The task is to find a band gap of 5.069 eV, within 0.200 eV, among 9 crystals that contain nitrogen. Candidates are calculated one at a time using r2SCAN+D3(BJ) in the unnamed code. Before these calculations, all structures were relaxed with a different method, r2SCAN. The mean atomic masses of the candidates, known in advance, are:

```
candidate,structure,mean atomic mass (u)
SiGeN2O,P2_1,29
Si3N4,P6_3/m,20
Sc2AlIn2N5,C2/m,42
In5P3N2,R3m,70
La3Ge2N3O4,I-4m2,56
Si2N2O,Cmc2_1,20
ZrTi2TaN4,C2/m,53
YScAlGaN4,Pm,36
ScAl2GaN4,Pm,28
```

Among crystals that contain nitrogen, a higher mean atomic mass has mostly gone with a smaller band gap in earlier results, and the search uses this as a guide.

Starting with La3Ge2N3O4, we obtain 0.930 eV.

To raise the value, the next candidate has a lower mean atomic mass. This is Si3N4 at 20 u, giving 4.990 eV.

With this, the crystal that was looked for is found.